Matching a set value of mean nearest-neighbour distance in a screen of crystals that contain scandium

The aim was to identify, among 13 crystals that contain scandium, a crystal whose mean nearest-neighbour distance equals 2.66 Å to within 0.03 Å. Calculations at the PET-OMat-S level were run with UPET 0.3.1 for one candidate at a time.

Known values of the mean atomic mass for the candidates are listed as follows.

| candidate | structure | mean atomic mass (u) |
|---|---|---|
| YSc2Al2N5 | C2/m | 30.3 |
| Sc2GaInO6 | R3 | 37.0 |
| ScGeSbS4 | Cmme | 52.5 |
| Sc2Al2GaInN6 | C2 | 34.4 |
| KScSn2O6 | Amm2 | 41.7 |
| Sc2AlGaO6 | Cm | 28.3 |
| Rb3ScCl6 | Fm-3m | 51.4 |
| Sc2AlInN4 | Pmmm | 36.0 |
| Sc2Al2InN5 | Imm2 | 32.9 |
| ScGa3O6 | Cm | 35.0 |
| YScO3 | P3m1 | 36.4 |
| ScVAs2 | R-3m | 61.4 |
| ScCuTe2 | P3m1 | 90.9 |

The selection is guided by earlier results for crystals that contain scandium, in which a higher mean atomic mass mostly went with a larger mean nearest-neighbour distance.

1. The calculations began with YScO3, whose mean nearest-neighbour distance came out as 2.17 Å.
2. A result below the target was obtained, so ScVAs2 was selected, having a higher mean atomic mass of 61.4 u. The calculation gave 2.59 Å.
3. The value falls short of the target. Accordingly, ScCuTe2, whose mean atomic mass is higher at 90.9 u, was calculated next and yielded 2.67 Å.

This crystal meets the tolerance and is recorded as the result of the search, which required three runs.